The goal is a mean nearest-neighbour distance of 2.977 Å for SnPb2Se3 (I4/mmm), within 0.004 Å, by adjusting the pressure. The runs below were done with PET-OMat-S in UPET 0.3.1. Runs can be set up at 0, 1, 2 and 4 GPa, but not at any setting other than these.

The first run, at 0 GPa, gives 3.052 Å. So far the result is too high, and because pressure usually brings the atoms closer together, the search moves to 1 GPa. That run gives 3.032 Å. A straight line through the last two runs reaches the target at about 3.8 GPa. The nearest available setting is 4 GPa, which gives 2.976 Å. That is within the tolerance, so 4 GPa is the answer, with a value of 2.976 Å. The search took three runs.